We go through 16 crystals that contain tin one at a time, computing the bulk modulus with MACE-MPA-0 in MACE 0.3.16, until one lands within 7 GPa of 195 GPa.

For each candidate, the formation energy is already known from earlier calculations. The table collects these values.

| candidate | formation energy (eV/atom) |
|---|---|
| KLaSn2O6 (Pmm2) | −2.27 |
| ZrSi2SnO8 (Pm) | −2.56 |
| ZrHfSiSnO8 (I-4m2) | −2.86 |
| Sr6GeSnO2 (Imm2) | −1.52 |
| Mg2Sn (antifluorite) | −0.19 |
| Sr2TiSnO6 (Fm-3m) | −2.82 |
| MgSn2PbO6 (R3) | −1.86 |
| Fe9PtSn2 (Cmmm) | 0.06 |
| ZnSnPb2Te4 (P2/m) | −0.31 |
| ZrHfSn2O8 (C2/m) | −2.69 |
| MgCdSn2O4 (Pm) | −1.58 |
| SiGe2SnO8 (Pmmn) | −1.98 |
| CuPdSn2 (Pnnm) | −0.28 |
| Mg3CdSiSnO8 (R3m) | −2.34 |
| HfGe2SnO8 (P2/m) | −2.22 |
| Mg2GeSnO6 (Cm) | −2.13 |

Within crystals that contain tin, earlier results show that a higher formation energy mostly means a lower bulk modulus. The search relies on this rule for these crystals only.

We begin the search at ZnSnPb2Te4, which yields 40 GPa.

The result lies below the target. Next is Sr2TiSnO6, whose formation energy is lower (−2.82 eV/atom), and it yields 153 GPa.

We need a higher value and turn to ZrHfSiSnO8, with a lower formation energy of −2.86 eV/atom. It returns 195 GPa.

This crystal is the one the search looks for, so it stops here.